At which share of Ga replaced by Al does the band gap of Ga2O3 (C2/m) come to 4.59 eV, within 0.10 eV? This was determined from PBE calculations in GPAW with local orbitals. The structures used were not relaxed with the present method but had been relaxed earlier with PBEsol. It should be kept in mind that calculations are possible at 0, 25, 50, 75 and 100 % and at no other settings.

The first run, at 0 %, gives 2.19 eV. 50 % was taken next, giving 3.25 eV. This follows because the first run, made at an extreme setting, was too low, so only settings on one side were left. The change was in the right direction but too small, so the next run was made further on, at 75 %. This gives 3.77 eV. Moving in the same direction, a run at 100 % was made, since the last step did not go far enough. It yields 4.52 eV. With this, the tolerance is satisfied and the search was stopped.